### Tuning the density of MgZnSe2 (R3m) by share of Se replaced by Te

I now ask what share of Se replaced by Te brings the density of MgZnSe2 (R3m) to 4.58 g/cm³, allowing a tolerance of 0.02 g/cm³. To find out, I carried out a series of PBEsol calculations in VASP. Calculations are available only at the following settings: 0, 25, 50, 75 and 100 %.

The run at 0 %, with which I began, gives 4.24 g/cm³.

I began at one end of the range of settings, and the result there was too low. All remaining candidates lie on the opposite side, so the second run uses 25 %. It gives 4.38 g/cm³.

Drawing a straight line through the two most recent points, I expect the target at about 61 %. The nearest setting I can use is 50 %, giving 4.49 g/cm³.

On a linear estimate from the last two runs, the target lies at about 70 %. The next run was therefore at 75 %, which is as close as the settings allow, and it gives 4.59 g/cm³.

That is close enough to 4.58 g/cm³, and the search is complete.